We want the volume per atom of Sb2Te3 (R-3m) to come to 29.643 Å³, give or take 0.100 Å³, by changing the pressure. Each run is a calculation with CHGNet 0.3.0+D3(BJ) in the chgnet package. Only the following settings are available for runs: 0, 1.5, 3 and 4.5 GPa.

The first run, at 0 GPa, gives 31.616 Å³.

Here pressure lowers the volume per atom. With the value so far too high, that places the next run at 1.5 GPa, and the result there is 30.406 Å³.

Drawing a straight line through the last two results, we expect the target near 2.4 GPa. We run at 3 GPa, the closest setting available, and obtain 29.615 Å³.

Since this is within the tolerance, the search is finished after three runs.